At which shear strain ε_xy does the energy above the undeformed crystal of C (diamond) come to 8.3 meV/atom, within 0.8 meV/atom? This was determined from PBEsol calculations in the unnamed code. It should be kept in mind that calculations are possible at +0.29, +0.57, +0.86, +1.43, +1.71 and +2 % and at no other settings.

A first calculation was made at +0.29 %, giving 0.3 meV/atom. The value so far is too low. Since the energy rises as the crystal is deformed further, the next run uses +0.57 %, which gives 1.3 meV/atom. The last step went the right way but not far enough, so +0.86 % is tried next. It gives 3.0 meV/atom. The change was in the right direction but too small, so the next run was made further on, at +1.43 %. This gives 8.2 meV/atom. The target of 8.3 meV/atom is thus met within tolerance, and the search stops here.

The runs are summarized in the following table, in chronological order.

| strain (%) | energy above the undeformed crystal (meV/atom) |
|---|---|
| 0.29 | 0.3 |
| 0.57 | 1.3 |
| 0.86 | 3.0 |
| 1.43 | 8.2 |